**Searching crystals of space group R3m for a given band gap**

This section searches 9 crystals of space group R3m for a band gap of 1.061 eV, with a tolerance of 0.080 eV. We compute the band gap of one candidate after another with PW91 in SIESTA 5.4.2. Before these calculations, we relax the crystal structures with PBEsol.

We know the mean atomic mass of all candidates in advance, as the table below shows.

```json
[
  {"candidate": "VCoNiSi3", "mean atomic mass (u)": 42.14},
  {"candidate": "Pt4Si3Ge", "mean atomic mass (u)": 117.15},
  {"candidate": "Nb2Co7Mo4", "mean atomic mass (u)": 75.55},
  {"candidate": "Zn2Pb2As3P", "mean atomic mass (u)": 100.11},
  {"candidate": "PtSn3SeS7", "mean atomic mass (u)": 71.22},
  {"candidate": "K2TaNbO6", "mean atomic mass (u)": 44.80},
  {"candidate": "Al2O3", "mean atomic mass (u)": 20.39},
  {"candidate": "Si4SnC5", "mean atomic mass (u)": 29.11},
  {"candidate": "MgCd3SiSnO8", "mean atomic mass (u)": 45.45}
]
```

The choice of the next candidate follows a trend seen in earlier results for crystals of space group R3m: a higher mean atomic mass mostly comes with a smaller band gap.

The search starts with MgCd3SiSnO8. Its band gap is 0.927 eV. The value lies below the target. We therefore choose VCoNiSi3, with a lower mean atomic mass of 42.14 u, and obtain 0.420 eV. Contrary to the rule of thumb, VCoNiSi3 takes us further from the target. The mean atomic mass alone does not decide the outcome, and the search goes on. Since the result falls short of the target, the next candidate has a lower mean atomic mass. We take Si4SnC5 (29.11 u) and find 1.043 eV. The crystal therefore satisfies the condition, and the search stops here.